Candidates: 14 crystals that contain germanium. Wanted: a maximum zone-centre phonon frequency without LO shift of 135 cm⁻¹, tolerance 30 cm⁻¹. The maximum zone-centre phonon frequency without LO shift is computed candidate by candidate with SevenNet-0 in SevenNet 0.13.0. The following table gives the mean nearest-neighbour distance of each candidate. All values come from earlier calculations.

```
candidate          mean nearest-neighbour distance (Å)
TiMoSi2Ge2 (F222)                                2.572
ZrGeO4 (P-4m2)                                   1.980
ScTaGe2O6 (Pmm2)                                 1.939
TiMoGe (R3m)                                     2.595
Zr3GeO8 (Pmmm)                                   2.046
CdGeCO (R3m)                                     2.034
CuGeSN (P6_3mc)                                  1.851
ThRu2Ge2 (I4/mmm)                                2.631
Ni6Pt2Si7Ge (Pm)                                 2.332
VNiSi2Ge2 (F222)                                 2.587
Mg3CdGe4O8 (Pm)                                  1.935
NiRuGe2 (P4/mmm)                                 2.621
BaGe2 (CdI2 type)                                2.883
Si5GeSn2 (Cmm2)                                  2.444
```

Among crystals that contain germanium, a larger mean nearest-neighbour distance mostly goes with a lower maximum zone-centre phonon frequency without LO shift. This is known from earlier results. The search uses it to pick candidates.

The first candidate is Si5GeSn2. Its maximum zone-centre phonon frequency without LO shift comes out as 416 cm⁻¹.

Too high. So the next pick has a larger mean nearest-neighbour distance. BaGe2, with 2.883 Å, gives 152 cm⁻¹.

This crystal fits. The search is complete after two runs.